The question was at which biaxial strain in the (0001) plane the band gap of NaRhO2 (R-3m) would be 1.122 eV, with a tolerance of 0.010 eV. It was answered by runs with PBE in VASP 6.6.1. Calculations could be carried out only at 0, +1, +2 and +3 %.

A first calculation at 0 % yielded 1.189 eV. The value from the first run was too high, and that run had already used a setting at the limit of the range. This left settings on one side only. The run with +1 % gave 1.125 eV. The result lay within the tolerance around the target of 1.122 eV, so no further run was made.